In this example, the question is which of 10 crystals of two elements has a minimum direct gap of 3.404 eV, within 0.200 eV. We calculate the minimum direct gap for one candidate at a time, using WC in Quantum ESPRESSO. One detail to keep in mind is that the crystal structures were relaxed with PBE before these calculations were made. We already know the mean atomic mass of all candidates. It is listed below.

| candidate | mean atomic mass (u) |
|---|---|
| Ga2O3 (Ia-3) | 37.5 |
| Si3N4 (I-43d) | 20.0 |
| SiO2 (C222_1) | 20.0 |
| SiO2 (P6_222) | 20.0 |
| TiGe (zinc blende) | 60.2 |
| ZnO (wurtzite) | 40.7 |
| RuAs2 (Pnnm) | 83.6 |
| MgO (rock salt) | 20.2 |
| SiO2 (P3_221) | 20.0 |
| RuSi (P2_13) | 64.6 |

What do earlier results for crystals of two elements tell us? Mostly, a higher mean atomic mass goes together with a smaller minimum direct gap, and we will let this guide the choice.

The first candidate is RuSi, and its minimum direct gap comes out as 0.319 eV. This is too low, so a crystal with a lower mean atomic mass is taken next: Ga2O3, with 37.5 u. It gives 2.213 eV. Next, we draw a straight line through the last two results. It meets the target near a mean atomic mass of 20.5 u, so we take MgO, the closest remaining candidate at 20.2 u, and get 4.362 eV. After three runs, it is time to take stock. The rule behind the search, together with the results we have, places the wanted mean atomic mass between 20.2 u and 37.5 u. No candidate that is still untried lies in that range. Of everything computed, MgO came nearest, at 4.362 eV.